This page records a search among 9 crystals that contain copper for a density of 5.026 g/cm³ (tolerance 0.200 g/cm³). Each candidate was calculated individually with r2SCAN as implemented in GPAW.

The known mean atomic masses of the candidates are as follows.

| candidate | mean atomic mass (u) |
|---|---|
| InCu3O2 (Pmma) | 56 |
| Cu2O (Pn-3m) | 48 |
| TiNbCu6 (Pmm2) | 65 |
| TaCu (CsCl type) | 122 |
| YTaCu8Ag2 (R3m) | 83 |
| In4Cu2AsPSe4 (C222) | 84 |
| Ti2AlCu (P4/mmm) | 47 |
| Cu5Sn (R32) | 73 |
| Al5Cu4Ag (C2/m) | 50 |

The selection is guided by earlier results for crystals that contain copper: in these, a higher mean atomic mass mostly goes with a higher density.

Starting with Al5Cu4Ag, the result is 5.666 g/cm³. To lower the result, a candidate with a lower mean atomic mass is needed. Ti2AlCu, at 47 u, gives 5.132 g/cm³. This is the crystal that was looked for, and the search concludes after two runs.